Search among point defects in crystals that contain platinum for a specified defect formation energy

We sought, among 10 point defects in crystals that contain platinum, a crystal with a defect formation energy of 1.63 eV, within 0.10 eV. The defect formation energy was calculated for one candidate at a time with r2SCAN+D3(BJ) in VASP.

For reference, the values of maximum shift of a host atom obtained in earlier calculations are summarised below for all candidates.

```
candidate  crystal structure                                                      defect  max. shift of a host atom (Å)
PtSnSe4                P-3m1          Sn-on-Se antisite (next to 3 Sn), cell of 24 atoms                            0.1
Pt3TeSe5                P3m1                  Pt vacancy (site 2 of 3), cell of 35 atoms                            0.3
PtSnSe2S2               P2/m                         Pt-on-Se antisite, cell of 24 atoms                            0.3
Pt5TeSe8S               P3m1                  Pt vacancy (site 5 of 5), cell of 44 atoms                            0.2
HfPtS4                  C2/m                                Pt vacancy, cell of 35 atoms                            0.3
Pt3TeSe4S                 Cm  Te-on-Pt antisite (next to 2 S and 4 Se), cell of 27 atoms                            0.3
PtSe2              CdI2 type                         Se-on-Pt antisite, cell of 27 atoms                            0.1
PtSeS                   P3m1            S-on-Se antisite (site 2 of 4), cell of 36 atoms                            0.1
Pt2SnSe6               P-3m1                         Sn-on-Pt antisite, cell of 36 atoms                            0.2
Pt2TeSe2S               P3m1                 Pt vacancy (next to 6 Se), cell of 23 atoms                            0.5
```

Previous results for point defects in crystals that contain platinum show a general tendency for the defect formation energy to be higher when the maximum shift of a host atom is larger, and candidates were chosen with this in mind.

The first candidate is the Pt vacancy in Pt3TeSe5, for which the defect formation energy comes out at 2.85 eV.

As the result exceeds the target, we turned to the Pt vacancy in Pt5TeSe8S, whose maximum shift of a host atom is smaller (0.2 Å). The calculated value is 2.64 eV.

Being above the target, this result points to a smaller maximum shift of a host atom. The Sn-on-Se antisite in PtSnSe4, with 0.1 Å, was therefore calculated next and gives 1.67 eV.

This crystal meets the requirement, and no further candidates were examined.